**Selection among crystals with the cubic perovskite structure by degree of spin polarisation near the Fermi level**

A crystal with a degree of spin polarisation near the Fermi level of 75.7 % within 1.0 % is sought among 8 crystals with the cubic perovskite structure. The calculations, performed one candidate at a time, employ r2SCAN+rVV10 in VASP. Prior to these calculations, all structures had been relaxed using PBEsol. The mean atomic mass of each candidate, already known, is listed below.

| candidate | mean atomic mass (u) |
|---|---|
| NdIrO3 | 76.89 |
| NdAlO3 | 43.84 |
| NdNiO3 | 50.19 |
| NdMnO3 | 49.44 |
| NdVO3 | 48.64 |
| VPbO3 | 61.23 |
| VPbSe3 | 99.01 |
| NdCrO3 | 48.85 |

For crystals with the cubic perovskite structure, prior data suggest that the mean atomic mass and the degree of spin polarisation near the Fermi level move in opposite directions: a higher mean atomic mass mostly coincides with a lower degree of spin polarisation near the Fermi level. This relation is used to guide the search.

Calculation of the degree of spin polarisation near the Fermi level of NdAlO3, the first candidate, gives 100.0 %. The value lies above the target. The next candidate, NdIrO3, has a higher mean atomic mass of 76.89 u and gives 76.2 %. With this result, the desired crystal has been found after two runs in total.